### Finding the pressure that gives ScInO3 (C2/m) a target lattice parameter c

For ScInO3 (C2/m), the pressure is sought at which the lattice parameter c comes to 6.7873 Å (within 0.0070 Å). Calculations with PBEsol in VASP were used for this. Calculations can be carried out at 0, 2.5, 5 and 10 GPa only.

The initial run was done at 0 GPa and yields 6.8250 Å. The value so far is too high. Since pressure usually shortens the lattice parameters, the next run uses 2.5 GPa, which gives 6.7849 Å. The target of 6.7873 Å is thus met within tolerance, and the search stops here.